The task: find one of 10 sheets that contain chlorine whose ionisation energy is 9.022 eV, within 0.100 eV. We calculate candidates one by one with HSE06@PBE in GPAW. The geometries are those relaxed with rev-vdW-DF2, not with the method used for the values. For each candidate, earlier calculations provide the band gap. We list these values below.

<table>
<tr><th>candidate</th><th>form</th><th>band gap (eV)</th></tr>
<tr><td>CaCl2</td><td>single layer</td><td>7.56</td></tr>
<tr><td>ZnCl2</td><td>3 layers</td><td>5.75</td></tr>
<tr><td>MoCl3</td><td>2 layers</td><td>1.65</td></tr>
<tr><td>WCl2O2</td><td>single layer</td><td>3.32</td></tr>
<tr><td>Ag2ReCl6</td><td>2 layers</td><td>2.47</td></tr>
<tr><td>CdSnCl4</td><td>single layer</td><td>3.92</td></tr>
<tr><td>Ge2NCl</td><td>2 layers</td><td>1.35</td></tr>
<tr><td>MgCl2</td><td>4 layers</td><td>7.03</td></tr>
<tr><td>PbCl2</td><td>parallel, Cl over a deeper Cl</td><td>3.86</td></tr>
<tr><td>GeSnPCl</td><td>single layer</td><td>1.55</td></tr>
</table>

We draw on earlier results for sheets that contain chlorine. In these, a larger band gap mostly means a higher ionisation energy. That steers the choice.

We start with MoCl3. The result is 5.923 eV. Below the target. Next comes ZnCl2, with a larger band gap of 5.75 eV. It gives 8.844 eV. Too low. MgCl2 has a larger band gap, 7.03 eV. Its result is 9.007 eV. This is the crystal we are looking for, so the search ends.